### Finding the shear strain between [001] and [110] that gives GaP (zinc blende) a chosen maximum zone-centre phonon frequency without LO shift

This section describes a search for the shear strain between [001] and [110] that brings the maximum zone-centre phonon frequency without LO shift of GaP (zinc blende) to 362.7 cm⁻¹, within a tolerance of 0.4 cm⁻¹. All runs used r2SCAN in the unnamed plane-wave code. The setting can take only the values 0, +1.5, +3 and +4.5 %, and no other values were available for the calculations.

The first run, at +4.5 %, gives 367.9 cm⁻¹. Because the first run was made at an extreme setting and its value came out too high, the search can move in one direction only. With +3 %, the result is 365.3 cm⁻¹. A straight line through the last two runs reaches the target at about +1.5 %. The nearest available setting is +1.5 %, which gives 362.6 cm⁻¹. With this, the target of 362.7 cm⁻¹ is met within the tolerance, and the search is finished after three runs.